We search for the share of O replaced by N that sets the gap between filled and empty levels of Ga4SiSnO10 (Amm2) to 2.3 eV within 0.1 eV. Each run uses PBEsol in VASP 6.6.1. Calculations are available only at 0, 3.33, 5 and 10 %.

The initial setting is 5 %. It yields 0.5 eV.

The first value is too low. To learn which way to move, we run at 0 %. This gives 2.3 eV. With this result inside the tolerance, the search stops.